Using UPET with PET-OMAD-S, we search for the share of Cd replaced by Zn that brings the maximum zone-centre vibration frequency of Cd8TeSe3S4 (Pm) to 325.59 cm⁻¹ within 0.30 cm⁻¹. The accessible settings are restricted to 12.5, 50, 87.5 and 100 %.

We begin at 12.5 % and obtain 297.35 cm⁻¹. Since the first run used an end setting and fell short, the remaining candidates lie on one side only. The next run, at 50 %, gives 302.20 cm⁻¹. Moving further in the same direction, to 87.5 %, yields 324.68 cm⁻¹. The last step did not go far enough. The next run, at 100 %, gives 325.44 cm⁻¹. With this result within tolerance, the search for 325.59 cm⁻¹ ends.

All runs described above are listed below in the order performed.

```
share replaced (%),max. vibration at Γ (cm⁻¹)
12.5,297.35
50,302.20
87.5,324.68
100,325.44
```